### Target volume per atom within crystals that contain strontium

Calculations with PBE in VASP 6.6.1, one candidate at a time, look for a volume per atom of 27.7 Å³ within 0.6 Å³ among 11 crystals that contain strontium. Already known mean atomic mass per candidate:

| candidate | structure | mean atomic mass (u) |
|---|---|---|
| Sr2HfO4 | I4/mmm | 59.68 |
| SrZn2Al2Co | Pmma | 55.21 |
| Sr2Zr2Se5S | Amm2 | 78.46 |
| SrTiSnPbS6 | F-43m | 65.38 |
| Sr2MgReO6 | Fm-3m | 48.17 |
| Ba2SrTi2SnO9 | Cmmm | 48.05 |
| Ba3SrHf4O12 | Im-3m | 70.28 |
| Sr2Mn6Si5 | I4/mmm | 49.64 |
| SrZr2PbO6 | Amm2 | 57.33 |
| Ba3Sr2Bi3 | P-4m2 | 151.77 |
| SrLi2Fe2 | P6_3/mmc | 42.64 |

Previous results for crystals that contain strontium mostly pair a higher mean atomic mass with a larger volume per atom, and candidates are chosen accordingly.

First candidate: SrTiSnPbS6, 23.6 Å³.

Since the result falls short, the next pick has a higher mean atomic mass: Sr2Zr2Se5S at 78.46 u, yielding 27.9 Å³.

This crystal is the one looked for, and the search ends here.